Among 9 crystals of space group P-6m2, a crystal with a maximum zone-centre phonon frequency without LO shift of 495.29 cm⁻¹ ± 10.00 cm⁻¹ is sought. Candidates are calculated one after another using UPET 0.3.1 at the PET-OMAD-S level.

The volume per atom of each candidate is known from earlier calculations and is listed below.

\begin{tabular}{lr}
\hline
candidate & volume per atom (Å³) \\
\hline
TiNb4AlC2 & 14.51 \\
ZrHfNb2N4 & 10.96 \\
Sc2CuGeN4 & 12.01 \\
Mo2AsN & 12.62 \\
Mg4CuAs3 & 21.11 \\
ScTi6W & 17.01 \\
K2Be2SbAs & 24.60 \\
TaNb4C5 & 11.33 \\
Au2SnBi & 23.86 \\
\hline
\end{tabular}

Earlier results for crystals of space group P-6m2 show that those with a larger volume per atom mostly have a lower maximum zone-centre phonon frequency without LO shift. This is used to guide the choice of candidates.

Mg4CuAs3 was calculated first and yielded 376.30 cm⁻¹. Being below the target, the result points to a smaller volume per atom. For ScTi6W (volume per atom 17.01 Å³), the calculation gave 285.31 cm⁻¹. The value obtained for ScTi6W runs counter to the rule of thumb, indicating that the volume per atom is not all that matters. The search is therefore continued. To bring the value up, the next pick had a smaller volume per atom. It was ZrHfNb2N4, whose volume per atom was 10.96 Å³, and the result was 629.45 cm⁻¹. A linear estimate from the last two points places the target near a volume per atom of 13.32 Å³. The closest remaining candidate is Mo2AsN, at 12.62 Å³, which yielded 488.74 cm⁻¹. This crystal reproduces 495.29 cm⁻¹ within the tolerance and is therefore the one that was looked for.